Using VASP with PBE, a series of runs for GdVO4 (I4_1/amd) was made to locate the biaxial strain in the (110) plane that gives a density of 5.38 g/cm³ to within 0.01 g/cm³. Runs are restricted to -2, -1, 0, +1 and +2 %.

Starting at 0 %, the calculation yields 5.35 g/cm³. Given that stretching a crystal usually lowers its density, and that the value so far is too low, the next setting is -1 %. It gives 5.39 g/cm³. This lies within the tolerance, so the search ends here. Between the runs, interpolation gives about -0.75 % as the setting for exactly 5.38 g/cm³.